Which of these 8 crystals that contain selenium has a transverse speed of sound of 1.66 km/s, within 0.03 km/s? I calculated the transverse speed of sound one candidate at a time with PET-MAD-S 1.6 in UPET.

Each candidate's mean atomic mass is already available. The list:

\begin{tabular}{lrr}
\hline
candidate & structure & mean atomic mass (u) \\
\hline
Cu4TeSeS2 & P3m1 & 66 \\
ScAg3Bi2Se6 & P-3m1 & 105 \\
Mg2ZnCdSe4 & Cm & 68 \\
Mg4TeSe2S & I-42m & 52 \\
GeSe & rock salt & 76 \\
Pb5Te4Se & C2/m & 163 \\
NaSc2AgTe3Se & P4/mmm & 85 \\
Zn2AlAgSe2S2 & Fmm2 & 61 \\
\hline
\end{tabular}

Earlier results for crystals that contain selenium show that those with a higher mean atomic mass mostly have a lower transverse speed of sound. That guides which candidate to try. I started with Zn2AlAgSe2S2, which gives a transverse speed of sound of 2.28 km/s. Too high. Going to a higher mean atomic mass, I picked ScAg3Bi2Se6 (105 u), which gives 1.64 km/s. This result fits, so this crystal is the answer and the search ends.